Searching among crystals of two elements for a given mean nearest-neighbour distance

We look among 8 crystals of two elements for one with a mean nearest-neighbour distance of 1.8672 Å, within 0.0200 Å. The candidates are calculated one after the other with PBE, using CP2K.

The candidates, with their known mean atomic mass, are listed in the following table.

```
candidate,structure,mean atomic mass (u)
ZrP2,Pnma,51.06
NiRu,CsCl type,79.88
Cu3Pt,Cu3Au type,96.43
AlNi3,Cu3Au type,50.77
FeS2,Pa-3,39.99
MnMo3,R-3m,85.70
Cu2O,Pn-3m,47.70
Si2Sn,P3m1,58.29
```

Within crystals of two elements, earlier calculations suggest that a higher mean atomic mass usually comes with a larger mean nearest-neighbour distance. That tendency guides which candidate is tried next. For the first candidate, NiRu, the mean nearest-neighbour distance comes out at 2.5294 Å. As the result lies above the target, the next choice is Cu2O, with a lower mean atomic mass of 47.70 u. It gives 1.8720 Å. This crystal meets the requirement, and the search is complete.